The target is a volume per atom of 21.912 Å³ for Sc2Se3 (Pnma), to within 0.050 Å³. The setting varied is biaxial strain in the (100) plane, and each run uses PBE in VASP 6.6.1. The data cover the settings -2, -1, 0, +1 and +2 % and no others.

A first calculation at 0 % returns 21.398 Å³. So far the result is too low, and stretching a crystal usually gives it more volume. The search therefore moves to +1 %, which gives 21.663 Å³. The last two runs, joined by a straight line, point to roughly +1.9 %. +2 % is the closest setting available and yields 21.932 Å³. That result meets the target of 21.912 Å³ within the tolerance, so no further runs are needed.

For reference, the runs appear here in the order in which they were made.

| strain (%) | volume per atom (Å³) |
|---|---|
| 0 | 21.398 |
| 1 | 21.663 |
| 2 | 21.932 |